Pressure of ZnS (wurtzite) as a function of uniaxial strain along z

For ZnS (wurtzite), the pressure is to be brought to -0.64 GPa, within 0.08 GPa, by choice of uniaxial strain along z. Each run is a calculation with PBE in the unnamed plane-wave code. The calculations are restricted to the settings +0.6, +1.2, +1.8, +2.4 and +3 %.

The search begins at +1.2 %, where the value is -0.82 GPa.

With the value too low, the next setting is chosen on the side indicated by physics: stretching a crystal lowers the pressure in it. This gives +0.6 %, with the result -0.42 GPa.

Result: no setting is within the tolerance. The target -0.64 GPa is bracketed by the neighbours +0.6 % and +1.2 %, but both miss it. Closest: +1.2 %, with -0.82 GPa. Linear estimate for the target: about +0.93 %.